# Search over pressure for a target linear thermal expansion coefficient at 300 K in AlAs (zinc blende)

At which pressure does the linear thermal expansion coefficient at 300 K of AlAs (zinc blende) come to 3.66 ×10⁻⁶/K, to within 0.05 ×10⁻⁶/K? Calculations with PET-OMAD-S in UPET are used to answer this. Calculations are available only at the following settings: 0, 0.5, 1, 1.5 and 2 GPa.

A first calculation at 1 GPa returns 3.37 ×10⁻⁶/K. The result lies below the target. To establish the direction of the trend, a second run is performed at 1.5 GPa, with the result 3.07 ×10⁻⁶/K. Linear estimation from the two latest results suggests a setting of about 0.52 GPa. The nearest one available, 0.5 GPa, returns 3.64 ×10⁻⁶/K. This is close enough to the target of 3.66 ×10⁻⁶/K to satisfy the tolerance. The search therefore ends, having required three runs.